Search over the biaxial strain in the (100) plane for a desired strain normal to the plane of Ga2Ru (Fddd)

For Ga2Ru (Fddd), the aim is a strain normal to the plane of 0.8 % within 0.1 %. The biaxial strain in the (100) plane is varied, and each setting is calculated with PET-OMAD-S in UPET. Only the settings -2, -1, +1 and +2 % were available for the runs.

At −2 %, the starting point, the result is 1.5 %.

Because a crystal that is stretched in a plane usually gets thinner across it, a result that is too high tells us which side of the range to try next. We therefore choose −1 % and obtain 0.7 %. This is within the tolerance of the target, so the search ends here.